# Finding a target minimum direct gap among crystals that contain phosphorus

One candidate at a time, the minimum direct gap of 11 crystals that contain phosphorus is calculated with rSCAN in VASP 6.6.1 until one comes to 1.284 eV, within 0.070 eV.

The table lists the mean nearest-neighbour distance of every candidate, taken from earlier calculations.

```
candidate   structure  mean nearest-neighbour distance (Å)
K2AuP            Cmcm                                2.850
BPO4              I-4                                1.471
In2AsP          P-4m2                                2.586
Al3B2As3P2        R3m                                2.195
InP          wurtzite                                2.553
GaIn3P4         P-43m                                2.452
Al2AsP            R3m                                2.391
GaInP2           P3m1                                2.412
Ga3As2P          P3m1                                2.405
Al3InSbP3        Pmm2                                2.447
GaAlP2           P3m1                                2.362
```

For crystals that contain phosphorus, previous results link a larger mean nearest-neighbour distance to a smaller minimum direct gap in most cases, which informs the next choice.

Run 1 is GaAlP2. Its minimum direct gap is 2.102 eV. Too high. The next choice is GaIn3P4, whose mean nearest-neighbour distance is larger at 2.452 Å. It yields 1.200 eV. The straight line through the last two results reaches the target at a mean nearest-neighbour distance of about 2.444 Å, and Al3InSbP3 (2.447 Å) is closest among those left. It gives 1.236 eV. This crystal meets the criterion, so no further candidates are checked.